To find the pressure at which Zr2HfTiO8 (Pmm2) has a mean nearest-neighbour distance of 2.134 Å (within 0.002 Å), I ran CHGNet 0.3.0 calculations in the chgnet package. Only 0, 3, 6 and 12 GPa are available as settings for the runs.

At 0 GPa, the first calculation gives 2.153 Å. So far the value is too high. The next setting follows from the fact that pressure usually brings the atoms closer together, which points to 3 GPa. Its result is 2.145 Å. Linearly, the last two runs point to about 7.1 GPa. The nearest setting is 6 GPa, and the calculation there gives 2.135 Å. The value is acceptably close to 2.134 Å, so no further runs are needed.